For MoS2 (single layer), we seek the strain along the line at right angles to a shortest lattice vector under uniaxial stress that yields an electron affinity of 4.26 eV to within 0.01 eV, by means of LDA calculations in CP2K. The settings considered here are limited to -1.6, -0.8, 0, +0.8 and +1.6 %.

The search begins at 0 %, where the value is 4.16 eV. As the result lies below the target and the direction of change is not yet known, a second calculation is carried out at +0.8 %. It gives 4.20 eV. A straight line through the last two runs reaches the target at approximately +2.00 %. The nearest available setting, +1.6 %, gives 4.26 eV. This value meets the target within the tolerance, and no further calculations are required.